### Screening crystals that contain lead for a chosen Debye temperature

We search 10 crystals that contain lead for one with a Debye temperature of 186.80 K, within 10.00 K. Each candidate is calculated separately with MACE-MPA-0 in MACE 0.3.16. We already have the volume per atom of every candidate from earlier calculations. The table shows them.

| candidate | volume per atom (Å³) |
|---|---|
| Sn2Pb3Se4S (R3m) | 28.628 |
| ZnPdRuPb (P4mm) | 16.907 |
| InPb2N (P6_3/mmc) | 24.422 |
| Sc2PbB2O7 (R32) | 17.187 |
| Ba3PbO (Pm-3m) | 33.890 |
| SrHf2PbO6 (Fm-3m) | 14.300 |
| SnPb2Te4 (Ama2) | 37.661 |
| Sr3PbO (Pm-3m) | 27.957 |
| Sc2SnPbO6 (R-3) | 14.649 |
| Sr2SnPbO6 (Fm-3m) | 14.845 |

In crystals that contain lead, a lower Debye temperature mostly goes with a larger volume per atom, according to earlier results. This guides the search. We start with Sr3PbO, which gives 261.44 K. Above target. Ba3PbO has a larger volume per atom, 33.890 Å³, and gives 184.37 K. That matches 186.80 K. The search ends after two runs.